The task is to find the pressure that brings the lattice parameter c of CaY2CrO6 (R-3) to 13.13 Å within 0.03 Å. To this end, calculations were performed with PBEsol in GPAW 26.7.0. The available settings are limited to 0, 4, 8 and 12 GPa, and calculations at intermediate values are not possible.

The initial run was made at 0 GPa and produced 13.36 Å. It is established that pressure usually shortens the lattice parameters. Given that the value so far is too high, the next setting to examine is 8 GPa, and its result is 12.94 Å. A linear estimate from the last two results places the target at about 4.4 GPa. The run was made at 4 GPa, the closest setting available, and yielded 13.13 Å. This lies within the tolerance of the target, and the search is concluded after three runs.